The aim is to find which of 9 crystals that contain calcium has a density of 2.8 g/cm³, within 0.1 g/cm³. The density is calculated with PBEsol in the unnamed plane-wave code, one candidate at a time. The following table lists the candidates together with their known mean atomic mass.

| candidate | structure | mean atomic mass (u) |
|---|---|---|
| KCaHfBiO6 | F-43m | 56 |
| CaIn | CsCl type | 77 |
| CaVO3 | cubic perovskite | 28 |
| KCaInWO6 | Imm2 | 47 |
| CaBe | P4/mmm | 25 |
| CaO | rock salt | 28 |
| CaMn2P2 | P-3m1 | 42 |
| Ca2FeH6 | Fm-3m | 16 |
| CsCaBr3 | cubic perovskite | 83 |

In earlier results for crystals that contain calcium, candidates with a higher mean atomic mass have mostly had a higher density. This is used here to narrow the choice.

For KCaHfBiO6, the first candidate, the result is 6.7 g/cm³. The result lies above the target, so the next choice is Ca2FeH6, with a lower mean atomic mass of 16 u. This gives 2.8 g/cm³. That value is close enough to the target of 2.8 g/cm³, so this crystal is the one sought.